**Band gap of K2TaNbO6 (Amm2) as a function of biaxial strain in the (001) plane**

For K2TaNbO6 (Amm2), the band gap depends on biaxial strain in the (001) plane. Which value gives 1.947 eV, within 0.009 eV? PBE calculations in GPAW 26.7.0 decide. The structures were relaxed beforehand with PBEsol, a different method. Each run must use one of the listed settings. These are -1.5, -0.75, 0, +0.75 and +1.5 %.

The first run, at 0 %, gives 1.852 eV. Too low, then. With one run, the direction is not yet clear. We try +1.5 % next and get 1.757 eV. The linear estimate from the last two runs is −1.50 %. Nearest to that is −1.5 %, which gives 1.944 eV. The result matches 1.947 eV within the tolerance. We stop here.